Finding the pressure at which Mg2ZnC3N6 (C2/m) reaches the wanted mean nearest-neighbour distance

Using PBEsol in the unnamed plane-wave code, I looked for the pressure that brings the mean nearest-neighbour distance of Mg2ZnC3N6 (C2/m) to 1.447 Å, to within 0.002 Å. Keep in mind that we can run it at 0, 4, 8 and 16 GPa, and at no other setting.

I started at 0 GPa, which gave 1.468 Å. The value so far is too high. Since pressure usually brings the atoms closer together, the next setting belongs on the side that corrects this, so I tried 4 GPa, which gives 1.458 Å. A linear estimate from the last two runs gives about 8.4 GPa. The next run was therefore at 8 GPa, the nearest available setting, with a result of 1.446 Å. That meets the target within the tolerance, so there was no need to go further. In all, the search used three runs.